## Finding the biaxial strain in the (001) plane that gives ErNiSb (half-Heusler) the wanted density

We look for the biaxial strain in the (001) plane that gives ErNiSb (half-Heusler) a density of 9.22 g/cm³, within 0.02 g/cm³. Each run is a MACE-MPA-0 calculation in MACE. Only the settings -2.25, -1.5, -0.75 and 0 % can be used for the runs.

Run 1 is at 0 %. We get 9.11 g/cm³. The current value is too low. Because stretching a crystal usually lowers its density, the next setting is -0.75 %. This run gives 9.22 g/cm³. The result is within the tolerance. The search is done.